This section shows how to search a set of 10 crystals of four elements for a density of 5.424 g/cm³, within 0.080 g/cm³. The density of each candidate is calculated in turn with PBE in the unnamed plane-wave code. Before we begin, we collect the known values of mean atomic mass for all candidates in a table.

```
candidate,structure,mean atomic mass (u)
Cu2GeSnO6,R3,41.44
Sr4Zr3SnO12,P4/m,46.74
TiTaSi2Ge2,F222,71.71
LiZrNbAg,Pmm2,74.73
Si3Ge3Sn2C2,R3m,56.36
BaCa3Zn2N4,Amm2,44.44
ZrHf2SnS8,I-42m,68.62
ScZnGaO4,Imma,34.87
Mg2SiSnO6,R3,29.14
Al3Ga2CuO8,P1,29.42
```

Within crystals of four elements, earlier results show that the density is mostly higher when the mean atomic mass is higher. This observation guides the choice that follows.

Our starting candidate is Si3Ge3Sn2C2, whose density is found to be 4.773 g/cm³. We are below the target, so we look for a higher mean atomic mass. The choice falls on ZrHf2SnS8, with 68.62 u, which gives 5.421 g/cm³. This crystal meets the target within the tolerance, which concludes the search.